# Required share of Te replaced by S for a given density of ZnTe (zinc blende)

For ZnTe (zinc blende) I looked for the share of Te replaced by S that gives a density of 5.477 g/cm³, accepting a deviation of up to 0.070 g/cm³. The calculations were done with PBE in VASP. I can run the calculation at 0, 25, 50, 75 and 100 % and at no other setting.

A first calculation at 50 % yields 4.897 g/cm³.

The result lies below the target. To see which way the value moves, I made a second run at 25 %. It comes out at 5.202 g/cm³.

The straight line through the last two results meets the target at about 2 %. At 0 %, the closest setting, the result is 5.432 g/cm³.

That meets the target within tolerance. I ended the search after three runs.